### Volume per atom of SnC (R3m) and the biaxial strain in the (0001) plane required for a given value

Which biaxial strain in the (0001) plane gives SnC (R3m) a volume per atom of 15.71 Å³, to a tolerance of 0.04 Å³? Runs with PET-MAD-S 1.6+D3(BJ) in UPET settle the question. The settings open to calculation are restricted to -1.5, -0.75, 0, +0.75 and +1.5 %.

The first calculation, at -1.5 %, yields 15.54 Å³.
It is known that stretching a crystal usually gives it more volume. With the current value too low, the appropriate next setting is therefore -0.75 %, giving 15.73 Å³.
The result meets the target within the tolerance, and the search stops here, after two runs.
An interpolation between the runs places the exact value of 15.71 Å³ at about -0.829 %.